At which biaxial strain in the (001) plane does the mean nearest-neighbour distance of Mg2SiO4 (spinel) come to 1.7783 Å, within 0.0010 Å? Calculations with PET-OMat-S in UPET answer this. Runs are available only at the following settings: -3, -2, -1 and 0 %.

At 0 %, the starting point, the result is 1.7968 Å.
Going to -1 % is the natural next step, because the value is too high and stretching a crystal usually moves its atoms apart. The run at -1 % gives 1.7873 Å.
The last two runs, joined by a straight line, give an estimate of about -1.9 %. The next run therefore goes to -2 %, the nearest available setting, giving 1.7781 Å.
This is close enough to 1.7783 Å, so no further runs are needed.